Biaxial strain in the (0001) plane as a control on the mean nearest-neighbour distance of GaIn2N3 (P3m1)

The target is a mean nearest-neighbour distance of 2.0221 Å for GaIn2N3 (P3m1), within 0.0020 Å. We calculate with PBEsol in VASP 6.6.1 to locate the biaxial strain in the (0001) plane that gives it. Runs are available at -4.5, -3, -1.5 and 0 % and at no other setting.

The first run, at 0 %, gives 2.0450 Å. The value so far is too high. Since stretching a crystal usually moves its atoms apart, the search moves to -1.5 %, which gives 2.0338 Å.

Drawing a straight line through the last two results places the target near -3.1 %. We take -3 %, the nearest setting we can use, and obtain 2.0227 Å. The result lies within the tolerance, which ends the search after three runs.